PBE+D3(BJ) calculations in SIESTA, one candidate at a time, are used to find which of 9 crystals of space group C2 reaches a mean nearest-neighbour distance of 2.4045 Å within 0.0100 Å. Each candidate's mean atomic mass is available beforehand:

\begin{tabular}{lr}
\hline
candidate & mean atomic mass (u) \\
\hline
In4Ag3AuI4N4 & 96.5 \\
Se2S & 63.3 \\
ZnCdP2S6 & 43.2 \\
MgZn3Cd2O6 & 45.1 \\
Se5S & 71.2 \\
TeSe5 & 87.1 \\
In4AgAu3I4N4 & 107.6 \\
In2AgAuI2N2 & 102.0 \\
Zn2BeHgTe4 & 106.3 \\
\hline
\end{tabular}

Among crystals of space group C2, a higher mean atomic mass has mostly gone with a larger mean nearest-neighbour distance in earlier results, and this guides the search.

TeSe5 is tried first, with a mean nearest-neighbour distance of 2.5511 Å. To lower the result, the next candidate has a lower mean atomic mass: Se2S at 63.3 u, yielding 2.3200 Å. From a straight line through the last two points, the target lies at a mean atomic mass near 72.0 u. We calculate Se5S (71.2 u) and obtain 2.4092 Å. This crystal meets the target of 2.4045 Å, ending the search after three runs.